This study seeks the pressure that brings the lattice parameter a of Si3GeSn2 (I-4m2) to 4.1139 Å, within 0.0030 Å, by means of PBEsol calculations with GPAW. In the present work, only the settings 0, 1, 2 and 3 GPa were accessible to calculation.

The search starts at 3 GPa and returns 4.0780 Å. The current value is too low. As pressure usually shortens the lattice parameters, the appropriate next setting is 1 GPa, for which the calculation returned 4.1142 Å. With this result inside the tolerance, the search is complete after two runs in total.